The density of ZnSe (wurtzite) depends on the biaxial strain in the (0001) plane. Which biaxial strain in the (0001) plane gives 5.10 g/cm³, within 0.02 g/cm³? PBE calculations in GPAW are used to find out. Runs are available only at -3, -1.5, 0, +1.5 and +3 %.

The search starts at -3 %. The result is 5.33 g/cm³. So far the value is too high. The search moves to -1.5 % because stretching a crystal usually lowers its density. Result: 5.21 g/cm³.

A straight line through the last two runs reaches the target at about -0.1 %. The nearest setting available is 0 %. It gives 5.10 g/cm³. That is close enough to 5.10 g/cm³. Search done after three runs.